Among 13 crystals that contain indium, I searched for one with a band gap of 1.47 eV, within 0.20 eV. The calculations used r2SCANh in VASP, one candidate per run. The structures were not relaxed with the method used here. That step was done with r2SCAN.

Below is the mean atomic mass of each candidate, known before the search.

```
candidate           mean atomic mass (u)
In2CuAgTe2Se2 (C2)                101.77
RbKLiInCl6 (F-43m)                 45.90
ZnInSiN3 (Cc)                      41.72
AlIn3As3N (P3m1)                   76.28
YZn2InSi2N6 (P1)                   39.56
Ga3In2As4N (R3m)                   75.25
InBN2 (P3m1)                       38.41
AlIn5As3P3 (P3m1)                  76.56
InGaZnO4 (R3m)                     44.85
RbKNaInCl6 (F-43m)                 47.51
AlGaIn3As4P (Cm)                   77.18
In2SeS2 (Imm2)                     74.55
InP (zinc blende)                  72.90
```

Among crystals that contain indium, a higher mean atomic mass mostly goes with a smaller band gap. That is what earlier results show. It guided my choice here.

I started with Ga3In2As4N, which gives 0.28 eV. Too low, so I picked RbKNaInCl6, whose mean atomic mass is lower at 47.51 u. Its result is 4.61 eV. The linear estimate from the last two results points to a mean atomic mass near 67.63 u. The closest remaining candidate is InP, with 72.90 u. Its result is 1.52 eV. This is the one. The search among the crystals stops here.